We want to find the biaxial strain in the (001) plane at which ZrRu (CsCl type) has an in-plane stress of 4.06 GPa, allowing a tolerance of 0.90 GPa. The calculations use PBEsol in the unnamed code. The calculations are restricted to the following settings: -2.4, -1.2, +1.2 and +2.4 %.

At +2.4 %, the starting point, the result is 8.99 GPa.

With the value too high, the choice of the next setting follows from the fact that more stretching needs more tensile stress. Accordingly, +1.2 % is tried next, and it yields 4.58 GPa.

The result is close enough to the target of 4.06 GPa, and the search stops after two runs.